PBEsol calculations in Quantum ESPRESSO are used to find the pressure at which the lattice parameter a of CoCu (Cmmm) equals 2.5886 Å to within 0.0020 Å. Runs are available at 0, 5, 10 and 20 GPa and at no other settings.

At 0 GPa, the starting point, the calculation yields 2.6010 Å. The value obtained so far is too high. Since pressure usually shortens the lattice parameters, the next run uses 5 GPa, which gives 2.5882 Å. This is within the tolerance, so the search is complete. By interpolation between the runs, exactly 2.5886 Å would fall at roughly 4.84 GPa.